Among 13 crystals of space group R3m, the aim is to find one with a band gap of 0.869 eV, within 0.040 eV. The band gap is calculated with rev-vdW-DF2 in CP2K, one candidate at a time. The crystal structures were relaxed beforehand with PBE+D3(BJ).

For each candidate the mean atomic mass is known in advance, as listed below.

| candidate | mean atomic mass (u) |
|---|---|
| Zn2PI | 72.2 |
| ScSbTe2Se | 100.2 |
| In2PBr | 85.1 |
| Ga2SeS | 62.6 |
| In2PI | 96.9 |
| ScSbTe3 | 109.9 |
| Re3WSe4S4 | 98.9 |
| In2PCl | 74.0 |
| InSbTe3 | 123.9 |
| TaSe2 | 113.0 |
| GaInS2 | 62.2 |
| TaS2 | 81.7 |
| ReW3Se4S4 | 98.5 |

For crystals of space group R3m, the band gap has mostly decreased as the mean atomic mass increased in earlier results. The choice of the next candidate follows this pattern.

The calculation begins with InSbTe3 and yields 0.000 eV. The value falls short of the target, so the search moves to a lower mean atomic mass. The next candidate, In2PBr, has 85.1 u. It yields 1.103 eV. Drawing a straight line through the two latest results gives a mean atomic mass of roughly 93.3 u. Among those left, In2PI lies nearest, at 96.9 u. It yields 0.882 eV. This crystal meets the target of 0.869 eV within the tolerance. Three runs were needed in total.